The question addressed is at which volume per atom the pressure of PbS (rock salt) reaches -1.4 GPa, within 0.1 GPa. This is answered by revPBE+D3(BJ) calculations in the unnamed plane-wave code. Only the settings 24.864, 25.382, 25.892, 26.418 and 26.607 Å³ are available for the runs.

A first run was made at 24.864 Å³, giving 2.5 GPa. With the value so far being too high, the search is moved towards 25.382 Å³, because a smaller volume means a higher pressure. This run gives 1.2 GPa. According to a straight line through the last two points, the target lies at about 26.42 Å³. A run at the nearest setting, 26.418 Å³, yielded -1.1 GPa. A straight line through the last two runs reaches the target at about 26.55 Å³. The nearest available setting, 26.607 Å³, was run next and gave -1.4 GPa. The tolerance is met, so the search is ended here.